A target refractive index among crystals of four elements

This section searches 12 crystals of four elements for a refractive index of 3.3 within 0.1. Each candidate is calculated in turn with PBEsol in the unnamed code.

The following table shows the band gap of each candidate, taken from earlier calculations.

| candidate | band gap (eV) |
|---|---|
| RbAgB2F8 (Amm2) | 3.6 |
| Ba2IBrF2 (P4mm) | 4.2 |
| Cs3RbPb4Br12 (Pm) | 2.7 |
| Al2GaAsP2 (Cm) | 1.3 |
| LiSiBO4 (I-4) | 6.5 |
| AlGa2AsP2 (C222_1) | 1.4 |
| Zn2BeSe2S (P3m1) | 1.9 |
| Be4CdSe4S (Imm2) | 2.2 |
| AlAgSiTe4 (I-4) | 0.9 |
| CaMgSi2O6 (C2/c) | 5.1 |
| ScGaIn2O6 (P-6m2) | 1.9 |
| ZnBe3SeS3 (R3m) | 1.4 |

Earlier results for crystals of four elements show that those with a larger band gap mostly have a lower refractive index. This guides the choice of candidates. The first candidate is Ba2IBrF2, and its refractive index comes out as 1.9. Since the result is too low, the next candidate has a smaller band gap. We choose Al2GaAsP2 (1.3 eV) and obtain 3.1. To bring the result up, we take a crystal with a smaller band gap, namely AlAgSiTe4 at 0.9 eV. Its result is 3.3. The value lies within the tolerance, so this is the crystal in question and no further candidates need checking.